### Crystals of space group P3m1 that contain phosphorus: looking for a suitable elastic constant C44

I looked for one of 10 crystals of space group P3m1 that contain phosphorus with an elastic constant C44 of 36.95 GPa within 0.70 GPa, calculating the candidates one by one with PET-OMat-S in UPET.

Earlier calculations already give us the formation energy for every candidate, listed here:

```
candidate   formation energy (eV/atom)
GaIn2SbP2                        −0.14
Ga6SbP5                          −0.33
AlIn5P6                          −0.28
In3BSbP3                          0.21
Al6SbP5                          −0.50
Al3As2P                          −0.52
CrWPN                            −0.30
SrMg2AsP                         −0.96
In6SbP5                          −0.18
Ga6Sb3As2P                       −0.20
```

I chose candidates with one trend in mind: in earlier results for crystals of space group P3m1 that contain phosphorus, those with a higher formation energy tend to have a lower elastic constant C44.

1. First up was Ga6SbP5, at 35.67 GPa.
2. Since the result is below the target, I picked Al6SbP5, whose formation energy is lower, at −0.50 eV/atom. It came out at 35.09 GPa.
3. With Al6SbP5 the search went backwards, despite the rule of thumb, so the formation energy evidently isn't everything. Being below the target, this pointed towards a lower formation energy, so I took Al3As2P next, with a formation energy of −0.52 eV/atom, and got 37.06 GPa.

This crystal fits the target, so no further candidates needed checking.